At which pressure does the density of Na6CdSn2 (C2/m) reach 3.97 g/cm³, within 0.04 g/cm³? This was determined by PBEsol calculations in VASP. The available settings are limited to 0, 2, 4 and 6 GPa.

The first run, at 0 GPa, gives 3.17 g/cm³. So far the value is too low. It is known that pressure raises the density. The search therefore continues with 2 GPa, and the result is 3.49 g/cm³. Moving in the same direction, the search continues at 6 GPa, as the previous step fell short. The result is 3.95 g/cm³. The run at 6 GPa, giving 3.95 g/cm³, lies within the tolerance, which ends the search after three runs.

For reference, the runs are summarised below in the order of their execution.

| pressure (GPa) | density (g/cm³) |
|---|---|
| 0 | 3.17 |
| 2 | 3.49 |
| 6 | 3.95 |